Calculations with PBEsol in VASP 6.6.1 are performed on one candidate at a time to find which of 8 crystals of space group P-3m1 has a volume per atom of 16.35 Å³, within 0.60 Å³. The mean atomic mass is already known for each candidate and is listed in the following table.

| candidate | mean atomic mass (u) |
|---|---|
| Au3RhAs2 | 140.6 |
| MgZn2O3 | 33.8 |
| Mg2BeN2 | 17.1 |
| CdI2 | 122.1 |
| Ti2TeSe | 75.6 |
| Zn2AsP3 | 49.8 |
| Li2RuN2 | 28.6 |
| In2Se3 | 93.3 |

Among crystals of space group P-3m1, a higher mean atomic mass has been found in earlier results to go mostly with a larger volume per atom, and the selection was guided accordingly. For Au3RhAs2, the first crystal calculated, the volume per atom comes out as 18.33 Å³. To lower the result, a crystal with a lower mean atomic mass is selected: CdI2 (122.1 u). Its calculation yields 37.80 Å³. Against the expected trend, CdI2 gives a value further from the target. Evidently the mean atomic mass is not the sole factor, and further candidates are examined. To lower the result, a crystal with a lower mean atomic mass is selected: Li2RuN2 (28.6 u). Its calculation yields 8.66 Å³. Linear estimation based on the previous two results points to a mean atomic mass of about 53.3 u. Accordingly, Zn2AsP3, with 49.8 u, is calculated next, giving 16.04 Å³. This crystal meets the target within the tolerance and is thus the one being looked for.